Among 9 sheets that contain sulfur, a crystal with an interlayer binding energy of 0.432 J/m², within 0.010 J/m², was sought by calculating the interlayer binding energy of one candidate after another with PBE+D3(BJ) in VASP. Values of the layer spacing from earlier calculations are available for all candidates and are given in the table.

| candidate | form | layer spacing (Å) |
|---|---|---|
| SnSeS | turned 180°, S over Se | 6.78 |
| GaInSeS | turned 180°, S over Ga | 8.07 |
| BiSbS3 | turned 180°, S over Bi | 9.22 |
| VS2 | turned 180°, S over a hollow | 5.69 |
| Bi2S3 | turned 180°, S over S | 10.15 |
| HfTeS | parallel, S over Hf | 6.47 |
| MoSeS | turned 180°, S over Se | 6.79 |
| InS | parallel, S over S | 8.81 |
| BiSbTe2S | turned 180°, Te over Te | 10.78 |

In earlier results for sheets that contain sulfur, the interlayer binding energy mostly falls as the layer spacing rises, and this relation guided which candidate came next. The first candidate is GaInSeS, whose interlayer binding energy comes out as 0.287 J/m². As the value is below the target, VS2 is chosen next for its smaller layer spacing of 5.69 Å, and it gives 0.579 J/m². The straight line connecting the two most recent results reaches the target at a layer spacing of about 6.89 Å, so MoSeS, with 6.79 Å, is calculated next. It gives 0.354 J/m². A straight line through the last two results puts the target at a layer spacing of about 6.41 Å. Of the remaining candidates, HfTeS comes closest with 6.47 Å, and it gives 0.429 J/m². This crystal is therefore the one that was sought, and the search ended there.